The task is to identify which of 13 crystals of two elements has a maximum zone-centre phonon frequency without LO shift within 10 cm⁻¹ of 140 cm⁻¹, calculating the maximum zone-centre phonon frequency without LO shift with PBE in VASP 6.6.1 for one candidate at a time.

Earlier calculations give the volume per atom of each candidate, listed below.

```
candidate    structure  volume per atom (Å³)
NdTe         rock salt                33.455
TiV               Cmmm                15.165
Ta3Ag       Cu3Au type                17.990
IrSi             P2_13                13.564
In3Ni           P4/mmm                21.530
LaAu3            Fm-3m                22.713
TiC        zinc blende                13.224
Ti2O         CdI2 type                12.323
TaGe          P6_3/mmc                22.206
CsCl         rock salt                44.281
ZrGa           WC type                20.053
Ga2Co           P4/mmm                14.519
NbW          CsCl type                16.983
```

Earlier results for crystals of two elements show that those with a larger volume per atom mostly have a lower maximum zone-centre phonon frequency without LO shift. This guides the choice of candidates.

Candidate 1, CsCl, yields 88 cm⁻¹.

Below target, so the search moves to NdTe, with a smaller volume per atom (33.455 Å³), and obtains 136 cm⁻¹.

With this result the crystal in question is found, after two runs.